SrHg (CsCl type): share of Sr replaced by Ba required for a target density of states near the Fermi level

For SrHg (CsCl type), the aim is a density of states near the Fermi level of 0.653 states/eV per atom, within 0.005 states/eV per atom, by adjusting the share of Sr replaced by Ba. Each run is calculated with PBEsol in Quantum ESPRESSO. Runs could be performed at 0, 33.3, 66.7 and 100 % and at no other settings.

The search starts at 100 %, which gives 0.750 states/eV per atom.

The value from the first run, made at an extreme setting, exceeds the target. With the search thus confined to one side, 33.3 % follows and gives 0.676 states/eV per atom.

A linear estimate from the last two runs puts the target near 13 %. The closest setting available is 0 %, which gives 0.655 states/eV per atom.

This is close enough to the target, and three runs suffice.